# Finding the biaxial strain in the (010) plane that gives Li4TeO5 (P-1) a chosen effective hole mass

The question is at which biaxial strain in the (010) plane the effective hole mass of Li4TeO5 (P-1) reaches 1.823 mₑ, within 0.020 mₑ. Calculations with PBEsol in VASP 6.6.1 answer it. Only the settings -4.5, -3, -1.5 and 0 % are available for runs.

The first run, at 0 %, gives 2.323 mₑ. The opening run used the extreme setting at one end. Its value lay above the target. The remaining candidates all lie on one side of it. Of these, -1.5 % comes next. It yields 2.012 mₑ. A straight line through the two latest points reaches the target at roughly -2.4 %. The setting -3 % comes closest. The run there gives 1.886 mₑ. The direction was right, the step too short. A run at -4.5 % goes further. The result is 1.780 mₑ. The results for -4.5 % and -3 % straddle 1.823 mₑ. The two settings are neighbours, so no setting lies between them. Neither result is close enough. The closest setting is -4.5 %, with a value of 1.780 mₑ. The target would be reached at about -3.9 % on a straight line.